The question is which of 9 crystals of space group P-43m has a volume per atom of 11.756 Å³, within 0.700 Å³. I calculated the volume per atom one candidate at a time with optB88-vdW in SIESTA 5.4.2. The table below gives the known mean atomic mass of each candidate.

```
candidate  mean atomic mass (u)
Ag3AuCl4                     83
Al3InAs4                     62
Mg3HgTe4                     98
Be4Se3S                      38
VCu3S4                       46
In4Sb3P                     107
Al3InN4                      31
Mg3CdTe4                     87
Ga4SbP3                      62
```

I chose the next candidate using a trend from earlier results: for crystals of space group P-43m, a higher mean atomic mass mostly means a larger volume per atom.

I began with Al3InAs4. Its volume per atom comes out at 25.116 Å³. With the value too high, the next candidate is Al3InN4, with a lower mean atomic mass (31 u). It yields 11.940 Å³. So this crystal is the answer, after two runs.